The question was at which strain along [100] under uniaxial stress SiGeO4 (Cmmm) would have a transverse strain of 0.249 %, to within 0.020 %. Calculations with PBE in VASP were used to answer it. For this question, the available settings were -2, -1, +1 and +2 %, and each run used one of these values.

The first run, at −1 %, gave 0.120 %. At this point the value was too low. From physics, a crystal that is stretched in one direction usually shrinks across it. Following this, −2 % was run next and gave 0.255 %. This met the target of 0.249 % within the tolerance, so the search was complete.